This search concerned the biaxial strain in the (111) plane needed for NbC (rock salt) to reach a density of 7.868 g/cm³, within 0.020 g/cm³. The density was calculated with MACE-MPA-0, using MACE 0.3.16. Runs were possible at -4.5, -3, -1.5 and 0 % and at no intermediate or further settings.

Starting at 0 %, the first result was 7.636 g/cm³. Because stretching a crystal usually lowers its density, and the value obtained so far was too low, the appropriate next setting was -3 %. It gave 7.878 g/cm³. The search was therefore finished, having reached 7.868 g/cm³ within the tolerance.